Choosing among point defects in crystals that contain tin by defect formation energy

Among 11 point defects in crystals that contain tin, which one has a defect formation energy of 0.91 eV, to within 0.10 eV? Each candidate is calculated in turn with LDA, using GPAW 26.7.0. The following table gives the maximum shift of a host atom for each candidate, as found in earlier calculations.

```
candidate   crystal structure                                                                        defect  max. shift of a host atom (Å)
SiGe10Sn                   Pm                                   Ge vacancy (site 7 of 10), cell of 23 atoms                            1.7
Si2Ge3SnN8                 Pm                                     N vacancy (site 4 of 8), cell of 27 atoms                            0.5
Si3Ge4Sn                P-43m                                           Sn-on-Ge antisite, cell of 32 atoms                            0.1
SiGe2Sn                 P-4m2                                                  Si vacancy, cell of 31 atoms                            0.5
Si14GeSn                P-42m                                    Si vacancy (site 2 of 5), cell of 31 atoms                            0.5
Ge3Sn                    P3m1                                              H interstitial, cell of 33 atoms                            0.2
Si2GeSn                 P-4m2  Sn-on-Si antisite, +2.4% biaxial strain in the (001) plane, cell of 32 atoms                            0.2
GeSn                     P3m1                                    Ge vacancy (site 3 of 4), cell of 31 atoms                            0.8
Si4Ge5Sn                   Cm                                             Ge interstitial, cell of 31 atoms                            1.4
SiGe7Sn4                 P3m1                             Si-on-Ge antisite (site 7 of 7), cell of 36 atoms                            0.0
SiGe6Sn                  P3m1                                                  Si vacancy, cell of 31 atoms                            1.9
```

For point defects in crystals that contain tin, previous calculations suggest that the maximum shift of a host atom and the defect formation energy tend to rise together. We choose the next candidate on that basis.

First, the Si vacancy in Si14GeSn is calculated, giving a defect formation energy of 2.92 eV. The value lies above the target, and the next choice is therefore the Si-on-Ge antisite in SiGe7Sn4, with a smaller maximum shift of a host atom of 0.0 Å. Its result is 0.17 eV. From a straight line through the two most recent results, we need a maximum shift of a host atom of about 0.1 Å. The Sn-on-Ge antisite in Si3Ge4Sn, with 0.1 Å, is the closest of the remaining candidates and gives 0.34 eV. This is too low, so the next candidate should have a larger maximum shift of a host atom: the H interstitial in Ge3Sn, with 0.2 Å. It gives 0.89 eV. The target of 0.91 eV is met within the tolerance, so this is the crystal we wanted.